**Finding the strain along [0001] under uniaxial stress at which Co3Ge2S2 (R-3m) reaches a wanted volume per atom**

Using VASP 6.6.1 with PBEsol, we search for the strain along [0001] under uniaxial stress at which the volume per atom of Co3Ge2S2 (R-3m) equals 13.12 Å³, allowing 0.01 Å³. Runs can be performed at -2.4, -1.2, 0, +1.2 and +2.4 %, but not at any intermediate setting.

We start at 0 %, which gives 13.19 Å³. Given that stretching a crystal usually gives it more volume, we step from a result that is too high to −1.2 %. There we find 13.12 Å³. This is within the tolerance, so the search ends here after two runs.